**Controlling the lattice parameter b of Zn2CrTe3 (Imm2) through the pressure**

To determine the pressure at which Zn2CrTe3 (Imm2) attains a lattice parameter b of 12.807 Å, within 0.040 Å, a series of SevenNet-0 calculations was carried out in SevenNet. Only the settings 0, 1.5, 3 and 6 GPa can be examined, as the runs are restricted to these values.

The first calculation, at 0 GPa, gives 13.195 Å.

Because pressure usually shortens the lattice parameters, a result that is too high points to the side of the range where 3 GPa lies, and the run at that setting gave 12.922 Å.

Continuing in the same direction, the calculation at 6 GPa gives 12.726 Å.

Although the target of 12.807 Å lies between the values obtained at the neighbouring settings 3 GPa and 6 GPa, neither value is within the tolerance, so the search found no setting. The nearest result, 12.726 Å, belongs to 6 GPa, and interpolating along a straight line gives about 4.8 GPa as the point where the target would be reached.